To find the thickness of a film with (100) faces that brings the net spin moment per atom of MnFe5 (C2/m) to 2.490 μB (within 0.030 μB), I ran a series of PBEsol calculations in VASP. The only settings I can do runs at are 3.4, 6.8, 10.2 and 13.6 Å.

At 13.6 Å the first calculation gives 1.965 μB.

A run at one limit of the range gave a value that is too low. The search can only move inward from there. Next comes 10.2 Å, with a result of 1.987 μB.

That step went the right way but not far enough, so I went further, to 6.8 Å. It gives 2.077 μB.

That moves toward the target but falls short, so I pushed on to 3.4 Å. The result is 2.487 μB.

This is close enough to 2.490 μB, so no further runs were needed.